# Screening of crystals of three elements for a target minimum direct gap

Which of 9 crystals of three elements has a minimum direct gap of 1.0 eV, within 0.1 eV, is examined here with vdW-DF-cx in SIESTA 5.4.2, the minimum direct gap being calculated for one candidate at a time. For all candidates the mean atomic mass is available beforehand, as given below.

```
candidate  structure  mean atomic mass (u)
CdZnS2         P-4m2                  60.5
MgHgSe2         P3m1                  95.7
WMoTe4         P-6m2                 131.7
NaLi2Sb      Heusler                  39.7
MgZn5O6           Cm                  37.3
Lu2H2C         I-4m2                  72.8
Mo4Te3S5          Pm                  77.2
Si3SnC4         P3m1                  31.4
Sc2SnTe4       I-4m2                 102.7
```

The choice of candidates was guided by earlier results for crystals of three elements, according to which those with a higher mean atomic mass mostly show a smaller minimum direct gap. The first candidate is CdZnS2, for which a minimum direct gap of 1.6 eV is obtained. To lower the result, a crystal with a higher mean atomic mass is selected: MgHgSe2 (95.7 u). Its calculation yields 0.4 eV. The last two results, joined by a straight line, indicate a mean atomic mass of approximately 78.1 u. The candidate closest to this, Mo4Te3S5 (77.2 u), gives 1.0 eV. This crystal meets the target within the tolerance and is thus the one being looked for.